## Reaching a target band gap in MgO (rock salt) by varying the biaxial strain in the (001) plane

Goal: a band gap of 4.312 eV for MgO (rock salt), within 0.020 eV, by choosing the biaxial strain in the (001) plane. Method: PBE, run in the unnamed code. Only the settings -0.8, 0, +0.8 and +1.6 % are open to us.

The first run, at 0 %, gives 4.461 eV. The value lies above the target. One point does not fix the direction. So we try +1.6 % next, which gives 4.241 eV. A linear estimate from the last two runs points to about +1.08 %. The closest setting we can use is +0.8 %. The result there is 4.352 eV. Consider the neighbours +0.8 % and +1.6 %. One result lies below 4.312 eV, the other above. Both lie outside the tolerance. The closer of the two is +0.8 %, at 4.352 eV. Drawing a straight line between them gives about +1.09 % for the target.

The runs above are summarized in the table below. They appear in the order in which they were made.

| strain (%) | band gap (eV) |
|---|---|
| 0 | 4.461 |
| 1.6 | 4.241 |
| 0.8 | 4.352 |